Search among tantalum-doped crystals for a wanted substitution energy

Calculations with MACE-MPA-0 in MACE were run one candidate at a time to find which of 10 tantalum-doped crystals had a substitution energy of 0.9 eV, within 0.1 eV. The change in volume per atom of each candidate was already known from earlier calculations and is listed below.

| candidate | crystal structure | defect | change in volume (%) |
|---|---|---|---|
| HfTiO4 | P2_12_12 | Ta-doped, cell of 24 atoms | -0.40 |
| InP | zinc blende | Ta-doped, cell of 32 atoms | -0.77 |
| Mg2Zr3O8 | P6_3mc | Ta-doped, cell of 26 atoms | -1.16 |
| ThGa2 | P6/mmm | Ta-doped, cell of 24 atoms | -3.29 |
| KNbO3 | Amm2 | Ta-doped, cell of 40 atoms | -0.66 |
| VCoSb | half-Heusler | Ta-doped, cell of 24 atoms | 1.19 |
| ZnS | zinc blende | Ta-doped, cell of 54 atoms | 0.05 |
| TiAl3 | I4/mmm | Ta-doped, cell of 32 atoms | -0.07 |
| Ir3RuO8 | Cmmm | Ta-doped, cell of 24 atoms | 1.39 |
| HfPtSi | Pnma | Ta-doped, cell of 24 atoms | -1.00 |

Among tantalum-doped crystals, earlier results indicated that the substitution energy was mostly lower where the change in volume per atom was larger. The search was guided by this.

Ta-doped KNbO3 was taken first, and its substitution energy came out at -1.0 eV. With the result too low, we chose Ta-doped Mg2Zr3O8, whose change in volume per atom of -1.16 % was smaller. Its calculation gave 1.2 eV. A straight line through the last two results put the target at a change in volume per atom of about -1.09 %. Of the candidates left, Ta-doped HfPtSi came nearest, at -1.00 %, and it gave 1.1 eV. With the result too high, we chose Ta-doped InP, whose change in volume per atom of -0.77 % was larger. Its calculation gave 0.9 eV. This was the crystal we had been looking for, and the search ended there.